For Li2NbBiO6 (P4/m), the pressure is varied until the minimum direct gap comes to 0.79 eV, within 0.02 eV. The calculations use r2SCAN in the unnamed plane-wave code. The available settings are 0, 4, 8 and 16 GPa, and runs at any other setting are not possible.

A first calculation at 0 GPa yields 0.61 eV. The value from the first run, taken at a range limit, is under the target. The search continues on the one open side with 4 GPa, which gives 0.70 eV. A linear estimate from the last two runs puts the target near 8.0 GPa. The next run is at 8 GPa, the closest setting available, and gives 0.78 eV. That meets the target of 0.79 eV. Search complete.